### Reaching a set density in GaAs (zinc blende) by changing the share of Ga replaced by Al

Target: a density of 3.7 g/cm³ for GaAs (zinc blende), with a tolerance of 0.1 g/cm³. We vary the share of Ga replaced by Al and calculate each case with PET-OMAD-S in UPET 0.3.1. The settings we can actually compute are 0, 25, 50, 75 and 100 %, and no others.

The first run, at 0 %, gives 5.3 g/cm³. The first run used an end of the available range and gave a value above the target. Only settings on one side remain, so 25 % is run next. It gives 4.9 g/cm³. That step went the right way but not far enough, so we go on to 50 %. It gives 4.5 g/cm³. A straight line through the last two runs reaches the target at about 100 %. The nearest available setting is 100 %, and it gives 3.7 g/cm³. The result matches 3.7 g/cm³ within the tolerance, which ends the search after four runs.